# Screening crystals that contain copper by mean nearest-neighbour distance

The question is which of 10 crystals that contain copper has a mean nearest-neighbour distance of 2.595 Å, within 0.030 Å. The mean nearest-neighbour distance is calculated for one candidate at a time with PBEsol in the unnamed code.

Each candidate's mean atomic mass is already available and appears in the table below.

| candidate | mean atomic mass (u) |
|---|---|
| ZrHf3Cu2 (Cm) | 125.6 |
| CdCu2SnS4 (I-4) | 60.8 |
| LaTa2CuO7 (I-4m2) | 61.5 |
| Co2CuAg2Ir7 (Pm) | 145.2 |
| TiCuO2 (R3m) | 35.9 |
| AlCuRu (I4mm) | 63.9 |
| CuAuO2 (R-3m) | 73.1 |
| MgCu3O4 (P3m1) | 34.9 |
| Ti4Al3CoCu8 (P4/mmm) | 52.5 |
| Na2Cu2TeO6 (C2/m) | 36.1 |

Among crystals that contain copper, the mean atomic mass and the mean nearest-neighbour distance have mostly risen together in earlier results: where the mean atomic mass is higher, the mean nearest-neighbour distance is usually larger. The search uses this as a guide.

First candidate: CdCu2SnS4, with a mean nearest-neighbour distance of 2.326 Å. Too low, so I pick CuAuO2, whose mean atomic mass is higher at 73.1 u. Its result is 1.886 Å. The result for CuAuO2 moved away from the target, against the rule of thumb, so mean atomic mass is not all that matters. The search continues. Since the value is too low, a higher mean atomic mass is needed. Co2CuAg2Ir7 has 145.2 u and gives 2.587 Å. The search is complete after three runs, since this crystal is the one that was looked for.